Which of 14 crystals that contain zinc has an effective hole mass of 0.334 mₑ, to within 0.040 mₑ? Calculations with LDA in SIESTA, one candidate at a time, answer this. The minimum direct gap of each candidate is already known from earlier calculations and is listed below.

```
candidate    structure  minimum direct gap (eV)
CaZn3O4          I-42m                    1.742
Zn2AsI             R3m                    0.311
Zn2Cd4SeS5        P3m1                    0.758
Zn6Te5Se          P31m                    1.165
ScZn3InO6          R3m                    1.564
Zn2CdS3           P3m1                    1.613
Zn2TeSe           P3m1                    0.526
Zn3Cd3Te5S          Cm                    0.669
ZnSnO2            I4mm                    1.334
CaZn2N2          P-3m1                    1.104
Zn5Te4Se          Imm2                    1.110
Zn4TeSe2S         P3m1                    0.394
MgZn2CdS4         P3m1                    1.795
MgZn3Cd3Se7        R3m                    0.876
```

The choice is guided by earlier results for crystals that contain zinc, in which candidates with a larger minimum direct gap mostly have a larger effective hole mass. Starting with CaZn3O4, the result is 1.083 mₑ. This is above the target, so we move to a crystal with a smaller minimum direct gap, namely Zn2Cd4SeS5 (0.758 eV), which gives 0.347 mₑ. This is the crystal we were looking for, so the search ends here.